### Screening of crystals of the Cu3Au type for a chosen Fermi velocity

Among 8 crystals of the Cu3Au type, one with a Fermi velocity of 3.242 ×10⁵ m/s, within 0.080 ×10⁵ m/s, was sought by calculating candidates in sequence with FLEUR and PBEsol+SOC. The structures used here had previously been relaxed with PBE. The candidates and their known mean atomic masses are as follows.

```
candidate  mean atomic mass (u)
TiZn3                     61.00
TiPd3                     91.78
ScPd3                     91.05
Zr3Hf                    113.04
Zr3Al                     75.16
LaPd3                    114.54
Zr3Cd                     96.52
MgZr3                     74.49
```

For crystals of the Cu3Au type, earlier results indicate that the Fermi velocity is mostly higher where the mean atomic mass is higher. I chose the candidates accordingly. A first calculation for ScPd3 gave 3.611 ×10⁵ m/s. This is too high, so I turned to a crystal with a lower mean atomic mass: Zr3Al, whose mean atomic mass is 75.16 u. It gave 3.227 ×10⁵ m/s. This crystal is the one that was sought, and the search ended after two runs.